Which of 11 crystals that contain selenium has a density of 2.9 g/cm³, within 0.2 g/cm³, is determined by calculating the density for one candidate at a time with MACE-MPA-0 in MACE. Each candidate is listed below with its known mean atomic mass.

| candidate | structure | mean atomic mass (u) |
|---|---|---|
| PbSe2 | I4/mcm | 121.7 |
| Zn6Se5S | C2/m | 68.3 |
| Y2MgSe4 | spinel | 74.0 |
| Mg4TeSeS2 | P3m1 | 46.0 |
| Pb8Se5S3 | Pmmm | 134.3 |
| Zn12Te10SeS | P1 | 90.5 |
| LiInTeSe | P3m1 | 82.1 |
| Cd2Pb2Te2SeS | P1 | 125.7 |
| MgSe | zinc blende | 51.6 |
| MgCd3Se4 | P3m1 | 84.7 |
| ZnCu2GeSe4 | I-42m | 72.6 |

A trend is known from earlier results for crystals that contain selenium: a higher mean atomic mass mostly goes with a higher density. It is applied here to guide the choice. For MgCd3Se4, the first candidate, a density of 4.8 g/cm³ is obtained. As the last value lies above the target, MgSe, with a lower mean atomic mass of 51.6 u, follows. It yields 3.2 g/cm³. With the result too high, Mg4TeSeS2 is calculated next, as its mean atomic mass of 46.0 u is lower. The value obtained is 2.8 g/cm³. The crystal sought is thereby found, and no further candidates are examined.